# Mean nearest-neighbour distance of Ta3Nb3Ga2 (Pmm2) as a function of strain along [100] under uniaxial stress

This section searches for the strain along [100] under uniaxial stress that gives Ta3Nb3Ga2 (Pmm2) a mean nearest-neighbour distance of 2.6064 Å, with a tolerance of 0.0020 Å. All runs use PET-OMAD-S, as implemented in UPET 0.3.1. The available settings are limited to -3, -2, -1 and 0 %.

The search begins at 0 %, with a result of 2.6166 Å. It is known that stretching a crystal usually moves its atoms apart. With the value so far too high, the search moves to -1 %, which yields 2.6056 Å. The result lies within the tolerance, so the search stops here. Interpolation between the runs places exactly 2.6064 Å at about -0.93 %.